### Search among films with (001) faces that contain oxygen for a wanted ionisation energy

This search went through 12 films with (001) faces that contain oxygen to find one with an ionisation energy of 4.573 eV, within 0.100 eV, with the ionisation energy obtained for each candidate in turn from PBE calculations in VASP. Earlier calculations had given the mean nearest-neighbour distance for every candidate. The values were as follows.

```
candidate     crystal structure                   film  mean nearest-neighbour distance (Å)
ZnSnO3(001)                C2/m                  7.7 Å                                 1.98
ZrHfO4(001)              P2_1/c                 10.8 Å                                 2.02
Ba2HfO4(001)             I4/mmm                 20.3 Å                                 2.28
MgZnO2(001)            I4_1/amd                  6.5 Å                                 2.12
Si5S2O8(001)                  –  9 Å, S at the surface                                 1.67
Ag2CO3(001)              P2_1/m                  5.0 Å                                 1.56
SrZrO3(001)                Pnma                  5.8 Å                                 2.10
Na4IrO4(001)               I4/m                  4.8 Å                                 2.09
SrO(001)              rock salt                 13.0 Å                                 2.54
TiO2(001)              P4_2/mnm                  7.4 Å                                 1.88
Al4SiO8(001)               C2/m                 14.8 Å                                 1.78
VMnO4(001)               P2_1/c                  7.3 Å                                 1.80
```

Among films with (001) faces that contain oxygen, earlier results indicated that the ionisation energy was mostly lower where the mean nearest-neighbour distance was larger. The search was guided by this.

The search began with ZnSnO3(001). Its ionisation energy was calculated as 7.681 eV. Since the value was too high, the next candidate had a larger mean nearest-neighbour distance. This was SrO(001), with a mean nearest-neighbour distance of 2.54 Å, and it gave 3.579 eV. Because the last result was too low, Ba2HfO4(001), with a smaller mean nearest-neighbour distance of 2.28 Å, was calculated next and gave 3.615 eV. The value fell short of the target, so the search turned to a crystal with a smaller mean nearest-neighbour distance, SrZrO3(001) at 2.10 Å. The result was 5.322 eV. A linear estimate based on the last two results gave a mean nearest-neighbour distance of about 2.18 Å. MgZnO2(001), with 2.12 Å, came nearest of the candidates left and gave 4.555 eV. With this result close enough to 4.573 eV, the search among the crystals was complete.